The question is which of these 12 crystals that contain aluminium has a Young's modulus of 412.91 GPa, within 10.00 GPa. The Young's modulus is calculated with RPBE in VASP, one candidate at a time.

Earlier calculations give the mean nearest-neighbour distance for every candidate, listed below.

| candidate | structure | mean nearest-neighbour distance (Å) |
|---|---|---|
| Al3As2P | I-4m2 | 2.4554 |
| Ga3AlAs4 | P-43m | 2.5055 |
| Sc3AlN4 | Pm-3m | 2.2338 |
| Al2RhIr | P4/mmm | 2.6152 |
| ScAlN2 | P4/mmm | 2.1795 |
| AlCo | CsCl type | 2.4875 |
| Al4AsP3 | P-43m | 2.4159 |
| AlP | zinc blende | 2.3981 |
| AlN | rock salt | 2.0458 |
| ScAl3N4 | Pm-3m | 2.1218 |
| Ba2TaAlO6 | Fm-3m | 2.1923 |
| AlRu | CsCl type | 2.6148 |

In earlier results for crystals that contain aluminium, the mean nearest-neighbour distance and the Young's modulus mostly move in opposite directions. A larger mean nearest-neighbour distance therefore points to a lower Young's modulus, and that guides the choice.

I started with AlP and got a Young's modulus of 118.14 GPa. Too low. The next candidate is AlN, whose mean nearest-neighbour distance is smaller at 2.0458 Å, and it gives 482.50 GPa. The straight line through the two most recent results crosses the target at a mean nearest-neighbour distance of about 2.1131 Å. ScAl3N4, at 2.1218 Å, is the closest candidate left and gives 413.67 GPa. This is close enough to 412.91 GPa, and the search ends here after three runs.